Among 15 crystals of three elements, we search for one whose effective hole mass is 0.41 mₑ within 0.05 mₑ. The candidates are calculated one by one with PBEsol, using Quantum ESPRESSO 7.5. For each candidate, the minimum direct gap from earlier calculations is listed here.

```
candidate         structure  minimum direct gap (eV)
MgSc2Se4             spinel                     1.00
LiNbO3                 C2/m                     3.73
MgZn6O7                 R3m                     0.81
VAg3O4                 C2/c                     1.10
Li7NbO6                  R3                     4.07
HfGeO4             P2_12_12                     3.12
ZnCO3                  R-3c                     4.61
Rb2TeBr6              Fm-3m                     2.12
La2TeS2              I4/mmm                     1.12
MnSiN2               Pna2_1                     1.49
AuIrS2                 R-3m                     1.34
ScSbO4             I4_1/amd                     2.23
Zn5Te2Se3              Imm2                     0.78
Mg2ZnO3               P-3m1                     3.17
SrTiO3     cubic perovskite                     2.20
```

Earlier results suggest a useful rule for crystals of three elements: those with a larger minimum direct gap mostly have a larger effective hole mass. The search followed this rule. First we calculate HfGeO4 and obtain 1.54 mₑ. Too high, so we move to a smaller minimum direct gap. The candidate MgZn6O7 has 0.81 eV and gives 0.52 mₑ. The result is above the target. We therefore pick Zn5Te2Se3, whose minimum direct gap is smaller at 0.78 eV, and obtain 0.38 mₑ. Since this crystal meets the target, we stop here.